Which biaxial strain in the (0001) plane gives InN (wurtzite) a density of 6.68 g/cm³? The tolerance is 0.02 g/cm³. Runs with PBEsol in VASP 6.6.1 settle this. Only the settings 0, +1.5, +3 and +4.5 % are available for runs.

A first calculation at 0 % yields 6.90 g/cm³. It is known that stretching a crystal usually lowers its density. The value reached so far is too high. The next run therefore uses +1.5 %. Its result is 6.78 g/cm³. By a linear estimate, the target lies near +2.8 %. The next run uses +3 %, which is nearest. It gives 6.67 g/cm³. The result matches the target of 6.68 g/cm³ within the tolerance. The search stops after three runs.